### Setting the mean nearest-neighbour distance of Y2AlInN4 (P3m1) by thickness of a film with (11-20) faces

For Y2AlInN4 (P3m1), the thickness of a film with (11-20) faces is varied until the mean nearest-neighbour distance equals 1.989 Å within 0.002 Å. Each run is a PBEsol calculation in VASP 6.6.1. Calculations can be carried out for 3.6, 5.4, 7.2 and 9 Å only, and at no other setting.

At 9 Å, the first result is 2.039 Å. The first run used an end setting of the range and the result was too high. Only settings on one side remain. The next run uses 7.2 Å, which gives 2.027 Å. Continuing in the same direction, the run at 5.4 Å gives 2.026 Å. The step was too small. Going further, to 3.6 Å, gives 1.990 Å. This is within tolerance of the target, and the search ends.